Finding the right biaxial strain in the (0001) plane for a chosen maximum atomic spin moment in TaNbCo4 (P-6m2)

The goal is a maximum atomic spin moment of 0.8 μB for TaNbCo4 (P-6m2), give or take 0.1 μB. The question is what biaxial strain in the (0001) plane gets there. We use PBEsol calculations in VASP to find out. Runs were possible at a fixed set of settings only. These were -1, 0, +1 and +2 %.

The first run is at 0 %. It gives 0.2 μB. That is too low. One run does not show which way to go, so we try -1 %. It gives 0.0 μB.

The step took us further from the target. So we turn around and try +1 %. It yields 0.6 μB. Draw a straight line through the last two points. It reaches the target near +1.7 %. At +2 %, the nearest option, the result is 0.8 μB. This is close enough to the target of 0.8 μB. The search stops after four runs.